Which of the crystals that contain sodium has the effective electron mass I want?

Here the task is to find, among 11 crystals that contain sodium, a crystal whose effective electron mass is 0.23 mₑ, with a tolerance of 0.02 mₑ. Each candidate is calculated separately with PBE+D3(BJ), running Quantum ESPRESSO.

For each candidate the band gap is already available from earlier calculations. I list them here.

\begin{tabular}{lr}
\hline
candidate & band gap (eV) \\
\hline
RbNaCl2O8 (R3m) & 4.5 \\
NaH (rock salt) & 3.9 \\
Na2MgF4 (I4/mmm) & 5.9 \\
NaBiO2 (P4mm) & 1.0 \\
Na4SrTe2F2 (P4/mmm) & 0.7 \\
RbNaI2O8 (R3m) & 2.4 \\
NaAuICl (Pmm2) & 0.8 \\
NaLiHgTe2 (P-4m2) & 0.4 \\
NaSbTe2 (P3m1) & 0.5 \\
NaI (rock salt) & 3.8 \\
Na2Be2SbAs (P-6m2) & 0.7 \\
\hline
\end{tabular}

Within crystals that contain sodium, earlier results point to a trend: the band gap and the effective electron mass mostly increase together. I choose the next candidate with this in mind.

1. My first choice is Na2Be2SbAs, with a result of 0.46 mₑ.
2. Too high, then. I move to NaLiHgTe2, whose band gap is smaller at 0.4 eV, and get 0.07 mₑ.
3. Since the value lies below the target, I choose a crystal with a larger band gap. This is NaSbTe2 (0.5 eV), which gives 0.22 mₑ.

That is within the tolerance, so this is the crystal I was looking for.